**A search among crystals of space group C2 that contain oxygen for a wanted value of shear modulus**

Among 8 crystals of space group C2 that contain oxygen, I looked for one with a shear modulus of 24 GPa (within 2 GPa), calculating candidates one by one with MACE-MPA-0+D3(BJ) in MACE 0.3.16.

Listed here is the formation energy of each candidate, as obtained in earlier calculations.

```
candidate   formation energy (eV/atom)
ScHf2AlO7                        −3.53
LaYTa2O8                         −3.47
Pb2CO6                           −1.07
ZrSi4GeO12                       −2.82
MgZn3Hg2O6                       −1.35
LaNb2AlO8                        −2.97
SiSn2PbO8                        −1.80
Y2TaNbO8                         −3.40
```

Earlier results for crystals of space group C2 that contain oxygen show that those with a higher formation energy mostly have a lower shear modulus, and this is used to guide the choice of candidates.

1. Starting with ScHf2AlO7, the result is 72 GPa.
2. That is too high, so the next candidate should have a higher formation energy: MgZn3Hg2O6, at −1.35 eV/atom. It gave 25 GPa.

This crystal is accordingly the one that was being looked for, and no further candidates need to be examined.